Exercise: at which share of Ga replaced by Al does the lattice parameter a of Ga2O3 (R-3c) reach 4.88 Å, within 0.01 Å? We answer this with PET-MAD-S 1.6 calculations in UPET. Consider only 0, 25, 50, 75 and 100 %, since runs at any other setting are not possible here.

At 100 %, the calculation yields 4.76 Å. The first value is too low, and it was obtained at an end of the range. Only one direction is left. Setting 75 % gives 4.82 Å. A straight line through the last two runs reaches the target at about 50 %. The nearest available setting is 50 %, which gives 4.88 Å. This lies within the tolerance, and the search ends.